Exercise: at which shear strain between [001] and [010] does the mean nearest-neighbour distance of Ta2O5 (C2/c) reach 1.8980 Å, within 0.0005 Å? Calculations with PBEsol in VASP answer this. We may compute the crystal at 0, +2.25, +4.5 and +6.75 % and at no other setting.

The first run, at 0 %, gives 1.8990 Å. Result of the first run: too high, at the end of the range. Hence the search continues on the one remaining side, with +4.5 %, which gives 1.8932 Å.

The results at 0 % and +4.5 % bracket the target. The next run is at +2.25 %, in between, and gives 1.8967 Å. No setting meets the tolerance. The target 1.8980 Å lies between the results for the neighbours 0 % and +2.25 %, but neither is close enough. The nearer is 0 %, with 1.8990 Å, and a straight line between the two reaches 1.8980 Å at about +1.0 %.

The runs are listed below in the order in which they were made.

```json
[
  {"strain (%)": 0, "mean nearest-neighbour distance (Å)": 1.8990},
  {"strain (%)": 4.5, "mean nearest-neighbour distance (Å)": 1.8932},
  {"strain (%)": 2.25, "mean nearest-neighbour distance (Å)": 1.8967}
]
```